The goal is the strain along [010] under uniaxial stress that brings the transverse strain of Ge2Sb2Te5 (Cm) to 0.173 %, with a tolerance of 0.010 %. The runs use PBEsol in Quantum ESPRESSO. The available runs cover -2.4, -1.2, +1.2 and +2.4 % and no other settings.

At +1.2 %, the first calculation yields −0.047 %.

The current result is too low, and a crystal that is stretched in one direction usually shrinks across it. The next run therefore uses −2.4 % and yields 0.169 %.

That is within the tolerance, which ends the search after two runs.